**Tuning the transverse speed of sound of TaAs (I4_1md) by pressure**

We seek the pressure that brings the transverse speed of sound of TaAs (I4_1md) to 2.87 km/s. The tolerance is 0.01 km/s. Calculations use PBEsol in VASP 6.6.1. Calculations are available only at 0, 4, 8 and 12 GPa.

The first run, at 0 GPa, gives 2.83 km/s.

The search began at an end of the available settings. That result falls short of the target. The next candidate is 4 GPa, on the only side left. It yields 2.87 km/s.

At 4 GPa, the result is 2.87 km/s. This is within the tolerance. The search needed two runs.